I looked for a band gap of 1.0 eV, within 0.1 eV, among 11 crystals of 5 elements. Each candidate was calculated in turn, using WC in SIESTA. The table lists the volume per atom of every candidate. These values come from earlier calculations.

```
candidate       structure  volume per atom (Å³)
Ba4ZrHf2TiO12      P4/mmm                 14.03
AlGaIn2Te3Se         Immm                 26.56
GaIn5Sb4AsP            Cm                 31.30
KCaCO3F             P-6m2                 14.14
Zr2HfTiSO7             C2                 14.66
Sc4AlGa2InN8           Cm                 10.70
GaIn5SbAs4P            Cm                 28.24
TaNb3Ge4Bi2Sb2       I4mm                 19.75
SrHfTiPbO6          F-43m                 12.93
YScAlInN4            P2/m                 11.68
KMgZn3AsO3           Amm2                 16.66
```

Earlier results for crystals of 5 elements show that those with a larger volume per atom mostly have a smaller band gap. I used that to pick the next candidate.

1. The first run was for GaIn5Sb4AsP. It gave a band gap of 0.0 eV.
2. Too low. Next was AlGaIn2Te3Se, with a smaller volume per atom of 26.56 Å³. The result was 0.0 eV.
3. That is too low, so I picked a crystal with a smaller volume per atom: TaNb3Ge4Bi2Sb2, at 19.75 Å³. It gave 0.0 eV.
4. The result was below the target. So I went to a smaller volume per atom and chose Zr2HfTiSO7 (14.66 Å³). That gave 1.8 eV.
5. The last two results, on a straight line, call for a volume per atom near 16.92 Å³. Among the remaining crystals, KMgZn3AsO3 is closest with 16.66 Å³. Its result was 0.6 eV.

I stopped the search after five runs. We were aiming at 1.0 eV, and the crystal did not turn up. From the results and the search rule, its volume per atom should be between 14.66 Å³ and 16.66 Å³. There is no untried candidate in that range. The nearest result was for KMgZn3AsO3, at 0.6 eV.